r2SCAN calculations with GPAW 26.7.0 locate the pressure giving GaAs (zinc blende) a mean nearest-neighbour distance of 2.4180 Å (tolerance 0.0040 Å). Calculations are available only at 0, 2, 4 and 8 GPa.

A first calculation at 2 GPa yields 2.4385 Å.

Because pressure usually brings the atoms closer together, a value that is too high points to 8 GPa. It gives 2.3883 Å.

The linear estimate is about 4.5 GPa. Its nearest available setting, 4 GPa, returns 2.4200 Å.

The result lies within tolerance, so the search stops after three runs.